## Finding the shear strain between [110] and [001] that gives SiC (zinc blende) a target minimum direct gap

The goal is the shear strain between [110] and [001] that brings the minimum direct gap of SiC (zinc blende) to 4.31 eV, within 0.01 eV. We calculate with PBEsol in FLEUR. The calculations start from structures already relaxed with r2SCAN. Runs exist only at the following settings: 0, +0.75, +1.5 and +2.25 %.

The search begins at +0.75 %, which gives 4.41 eV. That is too high, and one run does not show which way to go, so a second run follows at +2.25 %. It gives 4.30 eV. The result is close enough to the target, and no further run is needed. Interpolating between runs puts exactly 4.31 eV at about +2.114 %.